The question is which strain along [001] under uniaxial stress gives BaSrZr2O6 (Pmm2) a density of 5.618 g/cm³, within a tolerance of 0.009 g/cm³. Each step is a calculation with MACE-MPA-0, carried out in MACE. Because runs can only be performed at -3, -1.5, 0, +1.5 and +3 %, the question comes down to choosing among these settings.

At 0 %, the opening run comes out at 5.521 g/cm³.

It is known that stretching a crystal usually lowers its density. Since the value found so far is too low, the search shifts accordingly to −1.5 %, where the result is 5.569 g/cm³.

Fitting a straight line to the last two points puts the target near −3.0 %. At −3 %, the nearest setting available, the result is 5.618 g/cm³.

With that, the target of 5.618 g/cm³ is met within the tolerance, and three runs turned out to be enough.